We search 13 films with (11-20) faces for one with a surface energy of 0.6 J/m² to within 0.1 J/m², running PET-MAD-S 1.6 calculations in UPET one candidate at a time. From earlier calculations we already know the mean nearest-neighbour distance of each candidate:

| candidate | crystal structure | film | mean nearest-neighbour distance (Å) |
|---|---|---|---|
| ZnHgS2(11-20) | P3m1 | 7.9 Å | 2.3375 |
| Zn2SeS(11-20) | P3m1 | 9.7 Å | 2.3337 |
| ZnGeAsP(11-20) | R3m | 5.9 Å | 2.3131 |
| PdBi(11-20) | NiAs type | 6.4 Å | 2.7795 |
| Pb3TeSeS(11-20) | P3m1 | 4.4 Å | 2.8042 |
| GaInBiSb(11-20) | R3m | 9.1 Å | 2.7377 |
| MgGeN2(11-20) | R3m | 6.4 Å | 1.8389 |
| In5As3P2(11-20) | R3m | 8.5 Å | 2.5665 |
| RhF3(11-20) | R-3c | 9.8 Å | 1.9482 |
| TiMoN2(11-20) | P-6m2 | 7.2 Å | 2.0362 |
| MgZn3O4(11-20) | P3m1 | 4.9 Å | 1.8963 |
| GaInAsP(11-20) | R3m | 8.1 Å | 2.4325 |
| GeSn4Te5(11-20) | R-3m | 4.4 Å | 2.8948 |

Earlier results for films with (11-20) faces show that those with a larger mean nearest-neighbour distance mostly have a lower surface energy. We use this to guide the choice.

1. Our first calculation is for RhF3(11-20), and it gives a surface energy of 1.4 J/m².
2. Too high. We move to GaInAsP(11-20), whose mean nearest-neighbour distance is larger at 2.4325 Å, and get 0.6 J/m².

That meets the target of 0.6 J/m², and this crystal is the one we were after.